Calculations at the PBEsol level in VASP are used here to find, one by one, which of 12 crystals of space group Immm has a formation energy of -1.82 eV/atom, within 0.09 eV/atom.

From earlier calculations, mean nearest-neighbour distance is already known for each candidate:

| candidate | mean nearest-neighbour distance (Å) |
|---|---|
| Sr3Cd2O5 | 2.2677 |
| Sc4InN5 | 2.2230 |
| Sr3LaBi2 | 3.4060 |
| ScIn2N3 | 2.2718 |
| HgPb2Te3 | 3.1066 |
| ZrTi2C3 | 2.1777 |
| Si3SnO8 | 1.7900 |
| ScGa2N3 | 2.1057 |
| ZrTi2O6 | 2.0664 |
| ScAl2N3 | 2.0429 |
| AlCo2Ir | 2.4680 |
| Cs3HF2 | 2.9840 |

Guiding the choice is a rule from earlier results for crystals of space group Immm: a larger mean nearest-neighbour distance mostly comes with a higher formation energy.

A first calculation on Sr3LaBi2 yields -0.74 eV/atom. Since the result is above the target, Cs3HF2 is chosen next for its smaller mean nearest-neighbour distance of 2.9840 Å. Its result is -1.85 eV/atom. That matches -1.82 eV/atom closely enough, so the search stops after two runs.